The thickness of a film with (11-20) faces that gives MgZnO2 (R-3m) a chosen electron affinity

This search looks for the thickness of a film with (11-20) faces that brings the electron affinity of MgZnO2 (R-3m) to 3.87 eV. A deviation of up to 0.01 eV is accepted. All runs use PBE in GPAW. Runs were possible only at the settings 4.6, 6.1, 7.6 and 9.1 Å.

At 6.1 Å, the calculation yields 3.89 eV. The value exceeds the target. A second run at 7.6 Å is needed to find the direction. It yields 3.87 eV. This value meets the target of 3.87 eV within the tolerance. The search is complete.